The volume per atom of TiTa2Nb2Ru5 (P4/mmm) as a function of pressure

Our task is to find the pressure that brings the volume per atom of TiTa2Nb2Ru5 (P4/mmm) to 15.69 Å³, within 0.02 Å³. Each trial is a calculation with SevenNet-0, run in SevenNet 0.13.0. The choice is restricted. Runs are possible at 0, 2.5, 5 and 7.5 GPa, and not at values in between.

At 0 GPa, the starting point, the value comes out as 15.87 Å³. Here the result is too high. Since pressure lowers the volume per atom, we can tell where to look rather than guess. The next run uses 5 GPa, and it yields 15.53 Å³. A linear estimate from the last two runs puts the target at about 2.6 GPa. The closest setting we can use is 2.5 GPa, and it gives 15.70 Å³. That value is near enough to the target, so we stop after three runs.